You wanted to know what strain along [001] under uniaxial stress brings the volume per atom of BaF2 (fluorite) to 19.44 Å³, give or take 0.02 Å³. I ran PBEsol calculations in GPAW to find out. We can run at -2.4, -1.2, 0, +1.2 and +2.4 %, but not at anything in between or beyond those.

To begin with I did a run at 0 % and got 19.51 Å³. Because stretching a crystal usually gives it more volume, a value that is too high tells you which side of the range to search. I therefore went to -2.4 % and got 19.34 Å³.

A straight line through the last two runs reaches the target at about -1.0 %. The nearest available setting is -1.2 %, which gave 19.43 Å³. That falls within the tolerance, so no further runs were needed.